# Screening crystals of three elements for a target density

I search 9 crystals of three elements for a density of 5.011 g/cm³, within 0.300 g/cm³. Each candidate gets its own AM05 calculation in VASP.

I start from the known mean atomic mass of the candidates, listed here.

| candidate | structure | mean atomic mass (u) |
|---|---|---|
| HfTaC2 | P4/mmm | 95.87 |
| ZnGa2Ni | P-3m1 | 65.88 |
| La3YN4 | Pm-3m | 70.21 |
| TaNbRu2 | P4/mmm | 119.00 |
| HfWN2 | P-3m1 | 97.59 |
| In4NiCu7 | P-3m1 | 80.23 |
| MgZn4O5 | R3m | 36.58 |
| FeRu2Sn | Heusler | 94.17 |
| Y3Zn2Cu | P4/mmm | 76.84 |

The choice follows a trend from earlier results for crystals of three elements: a higher mean atomic mass mostly comes with a higher density.

1. First comes La3YN4. Its density is 6.786 g/cm³.
2. Since the result lies above the target, I pick ZnGa2Ni, whose mean atomic mass is lower at 65.88 u. It gives 7.086 g/cm³.
3. The value for ZnGa2Ni moves away from the target, which shows that the mean atomic mass is not the whole story. Since the result lies above the target, I pick MgZn4O5, whose mean atomic mass is lower at 36.58 u. It gives 5.099 g/cm³.

This meets the target 5.011 g/cm³ within the tolerance, and the search ends with this crystal.